### Al2GaP3 (P3m1): the strain along [0001] under uniaxial stress required for a given volume per atom

It was to be found at which strain along [0001] under uniaxial stress the volume per atom of Al2GaP3 (P3m1) comes to 20.59 Å³, within 0.02 Å³. For this, calculations were run with MACE-MPA-0 in MACE 0.3.16. Runs can only be carried out at the following settings: -1.6, -0.8, 0, +0.8 and +1.6 %.

The first run, at 0 %, gave 20.78 Å³.

So far the value is too high. The next setting, -1.6 %, was picked on the side indicated by the fact that stretching a crystal usually gives it more volume, and it gave 20.59 Å³.

The tolerance is met by this value, so the search was concluded.